CsPb2Cl5 (I4/mcm): solving for the pressure at a given lattice parameter a

Find the pressure for which the lattice parameter a of CsPb2Cl5 (I4/mcm) is 8.13 Å, to within 0.01 Å. The lattice parameter a comes from PBE calculations in SIESTA 5.4.2. The available settings are 0, 1, 2 and 3 GPa. There are no runs at any other setting.

Starting point: 0 GPa, which gives 8.19 Å. We know that pressure usually shortens the lattice parameters. With the current value too high, that points to 1 GPa, and the run there gives 8.13 Å. So 1 GPa is the answer, with 8.13 Å. We needed two runs.